The exercise asked at which biaxial strain in its plane the band gap of Mo2Se3S (single layer) reached 1.39 eV, within 0.02 eV. Calculations with optB86b-vdW in VASP 6.6.1 were used to answer it. Before these calculations, the crystal structures had been relaxed with r2SCAN. Runs could be carried out only at -1.6, -0.8, 0, +0.8 and +1.6 %, so the search was restricted to these settings.

A first run was made at +1.6 %. It gave 1.23 eV.

With the first run at the end of the available range and its result too low, every remaining candidate lay on one side. We took +0.8 % next and obtained 1.39 eV.

This was within the tolerance of the target, and the search ended after two runs.